This section traces a search for the biaxial strain in the (001) plane at which the strain normal to the plane of GeO2 (rutile) equals -0.28 %, within 0.06 %, based on r2SCAN calculations performed in GPAW. Calculations are available only at the following settings: -1, -0.5, +0.5 and +1 %.

The first run, at -0.5 %, gives 0.31 %. The current value is too high, and the physics offers a clear guide here: a crystal that is stretched in a plane usually gets thinner across it. Following this, the search turns to +0.5 %, where the value is -0.30 %. This meets the target of -0.28 % within the tolerance, which concludes the search after two runs. To reach exactly -0.28 %, an interpolation between the runs suggests a setting of about +0.467 %.